At which biaxial strain in the (100) plane does the lattice thermal conductivity at 300 K of FeSe2 (Pnnm) reach 25.0 W/(m K), to within 0.5 W/(m K)? Calculations with PET-MAD-S 1.6 in UPET 0.3.1 are used to find out. Only the settings -2.4, -1.2, 0, +1.2 and +2.4 % are available for calculation.

Starting at 0 %, we obtain 27.4 W/(m K). That is too high, and one run does not show which way to go, so a second run is made at −2.4 %. It gives 31.1 W/(m K). The last two points, joined by a straight line, reach the target at about +1.6 %. The closest available setting, +1.2 %, gives 24.9 W/(m K). The result falls within the tolerance, so no further runs are needed. In all, three runs were made.